### A survey of crystals that contain indium for a prescribed band gap

Which of 10 crystals that contain indium has a band gap of 3.3 eV, to within 0.1 eV? To answer this, the band gap is calculated with PW91 in SIESTA 5.4.2 for one candidate at a time. The formation energy of each candidate is known from earlier calculations and is listed below.

```
candidate          formation energy (eV/atom)
Sc2AlInO6 (R3)                         −3.047
Sc4AlInFe2 (Pmmm)                      −0.296
AlGaInN3 (P3m1)                        −0.659
Y2InN3 (P-3m1)                         −1.308
Al4In2As5P (Cm)                        −0.448
Sc5In2N7 (I-4m2)                       −1.377
Ga5In3N8 (Pm)                          −0.408
AlGaIn2N4 (I-4)                        −0.581
ZnIn4CdSe8 (C2)                        −0.603
ScInSi2O7 (C2)                         −2.838
```

For crystals that contain indium, earlier results suggest that a higher formation energy usually accompanies a smaller band gap, and the candidates are chosen with this in mind. For ZnIn4CdSe8, the first candidate, the calculation yields 0.8 eV. Being too low, this value points to a crystal with a lower formation energy. ScInSi2O7, with −2.838 eV/atom, is calculated next and gives 3.4 eV. The result matches the target of 3.3 eV, so this crystal is the one sought.